For CuPb2TeO6 (I4/m), the biaxial strain in the (001) plane is sought that brings the density to 9.086 g/cm³, within 0.005 g/cm³, using PBEsol calculations in the unnamed code. The accessible settings are limited to -1, 0, +1 and +2 %.

A first calculation at 0 % returns 9.042 g/cm³.

The current value is too low, and stretching a crystal usually lowers its density. This points to −1 % as the next setting. It gives 9.088 g/cm³.

This matches the target within the tolerance. The search ends here, after two runs.